At which biaxial strain in the (0001) plane does the mean nearest-neighbour distance of WMoTeS3 (P3m1) reach 2.4817 Å, within 0.0020 Å? This is determined here through PBE+D3(BJ) calculations in VASP 6.6.1. The runs were restricted to -3, -1.5, 0, +1.5 and +3 %, and no other settings can be evaluated.

The run at 0 % returns 2.4631 Å. At this stage the result is too low. It is known that stretching a crystal usually moves its atoms apart. The search therefore moves to +3 %, where the value is 2.4828 Å. With 2.4828 Å at +3 %, the requirement is satisfied. In all, two runs were made. An interpolation between the runs places the exact value of 2.4817 Å at approximately +2.83 %.